This search targets a minimum direct gap of 1.00 eV, within 0.01 eV, for TiSi2C3 (P3m1), varying the biaxial strain in the (0001) plane. All runs use PW91 in PySCF 2.15.1. Prior to these calculations, the structures were relaxed with PBEsol. Calculations are available only at the following settings: -4.5, -3, -1.5 and 0 %.

The search starts at 0 %, with a result of 1.18 eV. The first run used the extreme setting at one end of the available range, and its value was already too high. Only settings on one side of it could therefore bring the value down, and the next run used -3 %, which gave 1.00 eV. This lies within the tolerance of the target value, and the search ends here.